Electron affinity among films with (110) faces

Using r2SCAN+D4 in the unnamed code, the electron affinity of 11 films with (110) faces is calculated one candidate at a time until one lies within 0.100 eV of 2.143 eV.

The following table gives each candidate with its band gap, taken from earlier calculations.

| candidate | crystal structure | film | band gap (eV) |
|---|---|---|---|
| CdTe(110) | zinc blende | 14.0 Å | 1.67 |
| Mg3ZnO4(110) | P4/mmm | 10.6 Å | 3.08 |
| CdSiBi2(110) | I-42d | 11.5 Å | 0.27 |
| CsCl(110) | – | 14 Å, Cl at the surface | 5.18 |
| Cd2SeS(110) | I-42d | 8.4 Å | 1.94 |
| Cs5I2Cl3(110) | – | 14 Å, I at the surface | 3.84 |
| ZnCdO2(110) | P4/mmm | 9.0 Å | 0.30 |
| MgO(110) | rock salt | 9.0 Å | 2.69 |
| MgZnO2(110) | P4/mmm | 17.0 Å | 2.00 |
| GaSb(110) | zinc blende | 4.4 Å | 1.16 |
| Ag2O3(110) | Fdd2 | 16.2 Å | 0.27 |

Among films with (110) faces, a larger band gap has mostly gone with a smaller electron affinity in earlier results, and the search uses this as a guide.

The search begins with Ag2O3(110). Its electron affinity is 6.069 eV. Above the target, the search moves to a larger band gap and takes Cs5I2Cl3(110) (3.84 eV). This gives 1.468 eV. A straight line through the last two results puts the target at a band gap of about 3.32 eV. Of the remaining candidates, Mg3ZnO4(110) comes nearest (3.08 eV) and gives 1.818 eV. Joining the last two results by a straight line gives about 2.37 eV as the band gap for the target. MgO(110), with 2.69 eV, is nearest among those left and gives 2.150 eV. This result lies within the tolerance, so this crystal is the one looked for.